For S (Pm-3m), find the share of S replaced by Se at which the density comes to 4.0 g/cm³ within 0.1 g/cm³. Each run is a calculation with AM05 in VASP 6.6.1. Only the following settings are available: 0, 25, 50, 75 and 100 %.

A first calculation at 0 % yields 3.3 g/cm³. Result of the first run: too low, at an extreme setting. That leaves the settings on one side only. Next: 50 %, which gives 4.8 g/cm³. The straight line through the last two points meets the target near 23 %. Next, then, is 25 %, with 4.1 g/cm³. The search therefore ends here, after three runs, with a result close enough to 4.0 g/cm³.